Searching crystals of space group P-43m for a given density

Of 11 crystals of space group P-43m, one is sought whose density is 7.00 g/cm³, within 0.10 g/cm³. Runs use PET-OMAD-S in UPET, one candidate after another. Below are the candidates and their already known mean atomic mass.

| candidate | mean atomic mass (u) |
|---|---|
| Ga3AlN4 | 37 |
| AlGa3Bi4 | 134 |
| NbCu3Se4 | 75 |
| Zn4SeO3 | 49 |
| GeC7 | 20 |
| Cd3HgSe4 | 107 |
| Al3InAs4 | 62 |
| SnC7 | 25 |
| K4TiSe4 | 58 |
| SiC7 | 14 |
| Li4Zn4PN3 | 30 |

For crystals of space group P-43m, earlier results link a higher mean atomic mass with a higher density in most cases. That trend steers the choice of candidate.

The first candidate is NbCu3Se4, with a density of 5.71 g/cm³. Too low. The next candidate should have a higher mean atomic mass, so Cd3HgSe4 (107 u) is tried. It gives 6.26 g/cm³. Below the target, so the search moves to a higher mean atomic mass. AlGa3Bi4, with 134 u, gives 7.00 g/cm³. That result meets the target of 7.00 g/cm³, and the search stops after three runs.